**Screening of crystals that contain tantalum for a given volume per atom**

Calculations with SevenNet-l3i5 in SevenNet were used to find which of 12 crystals that contain tantalum has a volume per atom of 19.368 Å³, within 0.400 Å³. We calculated one candidate at a time.

The mean atomic mass of each candidate is already known and is listed below.

<table>
<tr><th>candidate</th><th>mean atomic mass (u)</th></tr>
<tr><td>TaPb2SbO6 (Fm-3m)</td><td>81.3</td></tr>
<tr><td>Li2Ta3MnO8 (R3m)</td><td>52.8</td></tr>
<tr><td>BaTaS3 (P6_3/mmc)</td><td>82.9</td></tr>
<tr><td>TiTa2Co9 (P-3m1)</td><td>78.3</td></tr>
<tr><td>Li2TaNbSe6 (R-3)</td><td>76.2</td></tr>
<tr><td>Ta3Al4Ni2 (C222)</td><td>85.4</td></tr>
<tr><td>Mg4Ta2O9 (P-3c1)</td><td>40.2</td></tr>
<tr><td>LaLuTa2O8 (P2)</td><td>67.0</td></tr>
<tr><td>HfTaSnC (P3m1)</td><td>122.5</td></tr>
<tr><td>Sc2TaNbO8 (C2)</td><td>41.0</td></tr>
<tr><td>CaTaNO2 (P4mm)</td><td>53.4</td></tr>
<tr><td>Sr2TiTaO6 (P4/mmm)</td><td>50.0</td></tr>
</table>

Earlier results for crystals that contain tantalum show that those with a higher mean atomic mass mostly have a larger volume per atom. This trend guides the choice of candidates.

We started with LaLuTa2O8, which gave 13.284 Å³.

The last result fell short of the target. We therefore moved to a higher mean atomic mass and calculated Ta3Al4Ni2 (85.4 u), obtaining 15.523 Å³.

A linear estimate from the last two results places the target near a mean atomic mass of 117.0 u. The closest remaining candidate is HfTaSnC (122.5 u), which gave 19.539 Å³.

The search ended with HfTaSnC, which gave 19.539 Å³ and met the target of 19.368 Å³.